### Screening crystals of three elements by volume per atom

From 14 crystals of three elements, find one with a volume per atom of 10.432 Å³, to within 0.700 Å³. Candidates are calculated singly with PBEsol in VASP 6.6.1.

The mean atomic mass of each candidate is already known:

| candidate | structure | mean atomic mass (u) |
|---|---|---|
| CuInS2 | I-42d | 60.6 |
| TaNb2Ru9 | P-3m1 | 106.4 |
| HgCdSe2 | P4/mmm | 117.7 |
| KHgI3 | cubic perovskite | 124.1 |
| Mg4TeSe3 | R3m | 57.7 |
| HgPbSe2 | R-3m | 141.4 |
| In2AsN | Cm | 79.6 |
| Zr2CuSe4 | spinel | 80.3 |
| Nb6CN5 | C2/m | 53.3 |
| AlBN2 | P3m1 | 16.5 |
| YInN2 | Pmmn | 57.9 |
| Nb4CN3 | Imm2 | 53.2 |
| TiNi2Sn | Heusler | 71.0 |
| Ba2EuSi6 | P-3m1 | 66.1 |

For crystals of three elements, earlier results suggest that a higher mean atomic mass mostly comes with a larger volume per atom. The candidates are picked with this in mind.

The first candidate is KHgI3, with a volume per atom of 40.946 Å³. To bring the value down, AlBN2 is taken next, since its mean atomic mass is lower (16.5 u). The result is 8.211 Å³. Too low. Next is Nb4CN3, chosen for its higher mean atomic mass of 53.2 u, and it gives 10.771 Å³. Match found. The search is complete after three runs.